At which biaxial strain in the (001) plane does the mean nearest-neighbour distance of Si5GeN8 (Pm) reach 1.7531 Å, within 0.0006 Å? Calculations with PBE in VASP answer this. Runs can be made at 0, +1, +2 and +3 % only.

The first run, at 0 %, gives 1.7495 Å. The last result was too low. In general, stretching a crystal usually moves its atoms apart. This led to +1 % as the next setting, with a result of 1.7535 Å. This is within the tolerance, and the search ended.